# Finding a crystal with a set minimum direct gap among crystals of space group Pm

This search covers 11 crystals of space group Pm. It looks for a minimum direct gap of 1.21 eV, within 0.06 eV. Each run is a PBEsol calculation in GPAW for a single candidate. The geometries come from a prior relaxation with r2SCAN.

The mean atomic mass is available for all candidates. The table shows it.

| candidate | mean atomic mass (u) |
|---|---|
| ZnCd3Te4 | 114.1 |
| Ti2SnPb3O9 | 65.3 |
| HfSi2GeO8 | 36.3 |
| Al3InAs4 | 61.9 |
| ZnCd3S4 | 66.4 |
| ZnCd3Se4 | 89.8 |
| Si5GeN8 | 23.2 |
| Mg3Zn2CdTe6 | 90.1 |
| YScInN3 | 48.5 |
| Al3InP4 | 40.0 |
| Nb2SnPb3O9 | 71.3 |

The choice of candidates relies on earlier results for crystals of space group Pm. There, the minimum direct gap mostly falls as the mean atomic mass rises. Those with a higher mean atomic mass mostly have a smaller minimum direct gap.

First, Al3InP4 is tried. Its minimum direct gap is 1.72 eV. Since the value is too high, Al3InAs4 follows. Its mean atomic mass of 61.9 u is higher. The calculation gives 1.12 eV. Too low. The next pick is YScInN3, whose mean atomic mass is lower, at 48.5 u. It gives 1.24 eV. This crystal matches the target of 1.21 eV. The search is complete after three runs.